Volume per atom of InSb (I-4m2) as a function of share of Sb replaced by As

At which share of Sb replaced by As does InSb (I-4m2) attain a volume per atom of 27.23 Å³, to within 0.20 Å³? This was determined from PBE calculations performed with the unnamed plane-wave code. Calculations are available only at the following settings: 0, 25, 50, 75 and 100 %.

The first run, at 0 %, gives 28.31 Å³.

Since the initial calculation was performed at the extreme setting and already exceeded the target, the search could continue in one direction only. The setting 25 % was examined next and yielded 27.10 Å³.

This agrees with the target of 27.23 Å³ within the tolerance, and the search ends after two runs.